This search looks for the pressure at which the lattice parameter c of Co3NiSi8 (R-3m) equals 36.6140 Å, to within 0.0600 Å. All runs are done with PBE in VASP 6.6.1. Only 0, 5, 10 and 20 GPa are possible as settings for the runs.

At 0 GPa, the first value is 37.2582 Å. The current result is too high, and pressure usually shortens the lattice parameters. The search therefore continues with 5 GPa, which gives 36.9209 Å. Drawing a straight line through the last two results puts the target near 9.5 GPa. The next run is at 10 GPa, the nearest setting available, and gives 36.6234 Å. This is within the tolerance, and the search ends after three runs.